Our goal is a crystal with a Fermi velocity of 6.850 ×10⁵ m/s, allowing 0.200 ×10⁵ m/s either way. There are 8 crystals that contain tin to choose from, and each calculation, done with revPBE in VASP, covers one of them. The candidates and their known mean atomic mass are as follows.

| candidate | structure | mean atomic mass (u) |
|---|---|---|
| Ti3Sn | Cu3Au type | 65.58 |
| VGeSnC | Pmm2 | 63.57 |
| TiSnC2 | R-3m | 47.65 |
| SiSn | R-3m | 73.40 |
| VSnPbC | Pmm2 | 97.22 |
| SnPbBiP | R3m | 141.47 |
| SnPbBiAs | R3m | 152.45 |
| SnPbBiSb | R3m | 164.16 |

Earlier results for crystals that contain tin show that those with a higher mean atomic mass mostly have a higher Fermi velocity. We use this to guide the choice. First up is VGeSnC, with a result of 3.519 ×10⁵ m/s. This is too low, so a crystal with a higher mean atomic mass is chosen next: SnPbBiAs, with a mean atomic mass of 152.45 u. It gives 6.841 ×10⁵ m/s. The result is close enough, so the search can stop here with this crystal.